**Which of the crystals that contain indium has the wanted Young's modulus?**

Here we search among 13 crystals that contain indium for one with a Young's modulus of 294 GPa, within 6 GPa. Each candidate is calculated in turn with PET-OMat-S in UPET.

Before starting, we gather the formation energies of the candidates from earlier calculations, as shown in the table below.

| candidate | structure | formation energy (eV/atom) |
|---|---|---|
| Al2GaInS6 | R3 | -0.7409 |
| ZnInSiN3 | Cc | -0.5124 |
| In3BSb4 | Pm | 0.1576 |
| Al2Ga6In4Sb9As3 | Cm | -0.1637 |
| InBAsP | R3m | 0.1220 |
| Al3In2As5 | R3m | -0.3550 |
| Al3Ga2InAs5P | Cm | -0.3896 |
| In3CuSn | Cm | 0.0718 |
| Al2In2SbAs3 | Pm | -0.2740 |
| Zr4In2CN | P-3m1 | -0.9340 |
| Ga3In3Sb2As4 | P3m1 | -0.1820 |
| GaIn3Sb3As | Pmm2 | -0.1271 |
| YSc3InN5 | Cmmm | -1.4203 |

Previous results for crystals that contain indium point to a simple trend, in which those with a higher formation energy mostly have a lower Young's modulus. The choice of candidates follows this trend.

Our first choice is Al3Ga2InAs5P. Its Young's modulus is 92 GPa. Too low, so we move to a lower formation energy and try YSc3InN5 (-1.4203 eV/atom). Its result is 294 GPa. The value agrees with the target within the tolerance, and the search is complete after two runs.